Calculations with PBE in Quantum ESPRESSO are used to find the biaxial strain in the (0001) plane that gives TiMnO3 (R-3) a band gap of 0.88 eV, with a tolerance of 0.01 eV. All structures used here had previously been relaxed with PBEsol. Runs are available at -4.5, -3, -1.5 and 0 % and at no intermediate or further settings.

Starting at −3 %, the calculated value is 1.00 eV. The first value exceeds the target. To find which way to go, 0 % is tried next, which gives 1.17 eV. A linear estimate based on the last two runs gives −5.1 %. This is rounded to the nearest available setting, −4.5 %, which gives 0.88 eV. This meets the target within the tolerance. The search stops here, with three runs made in total.

For reference, the runs described above are collected in the table below in the order in which they were made.

```
strain (%),band gap (eV)
-3,1.00
0,1.17
-4.5,0.88
```